**Rh3Te4 (C2/m): the share of Rh replaced by Ni required for a specified lattice parameter a**

To locate the share of Rh replaced by Ni giving a lattice parameter a of 12.80 Å (within 0.02 Å) for Rh3Te4 (C2/m), a series of PBEsol calculations was run in SIESTA 5.4.2. The grid of settings comprised 0, 33.3, 66.7 and 100 % only.

At 66.7 %, the initial calculation yielded 12.62 Å. The result fell short of the target. With only one point available, the direction of change was unknown, and a further run at 100 % gave 12.52 Å. The straight line through the previous two runs crossed the target at about 7 %. At 0 %, the setting nearest to this, the value was 12.86 Å. The target lay between the results at 0 % and 66.7 %, so the next run was made at 33.3 %, between them. It gave 12.79 Å. The result met the target of 12.80 Å within the tolerance, so no further runs were made. Between the runs, interpolation gave about 28.5 % as the setting for exactly 12.80 Å.